Using PET-OMat-S in UPET, we calculate the shear modulus of 13 crystals of space group Pm-3m one by one until one comes within 4.00 GPa of 21.27 GPa. The table below lists the mean nearest-neighbour distance for each candidate, as found in earlier calculations.

| candidate | mean nearest-neighbour distance (Å) |
|---|---|
| ScRu3C | 2.208 |
| SrB6 | 1.899 |
| YRh3B | 2.273 |
| ZnMo3N | 2.217 |
| TiMo3N4 | 2.156 |
| Mg8SiGe3 | 2.765 |
| Zr3TiN4 | 2.264 |
| Ca3SeC | 2.680 |
| Sc3PbB | 2.536 |
| Ba4Se3S | 3.317 |
| Sc4Se3S | 2.711 |
| Al8Fe4CoNi3 | 2.469 |
| Mg3InC | 2.436 |

Earlier results for crystals of space group Pm-3m show that those with a larger mean nearest-neighbour distance mostly have a lower shear modulus. We use that to pick the next candidate.

Our first calculation is for Sc4Se3S. The result is 31.66 GPa. Too high, so the next candidate should have a larger mean nearest-neighbour distance. We take Mg8SiGe3 (2.765 Å) and get 40.31 GPa. The result for Mg8SiGe3 moved away from the target, against the rule of thumb, so the mean nearest-neighbour distance is not all that counts here. We carry on with the search. To bring the value down, we choose a crystal with a larger mean nearest-neighbour distance, namely Ba4Se3S (3.317 Å). The result is 21.54 GPa. The result falls inside the tolerance, so this crystal is the one we were after.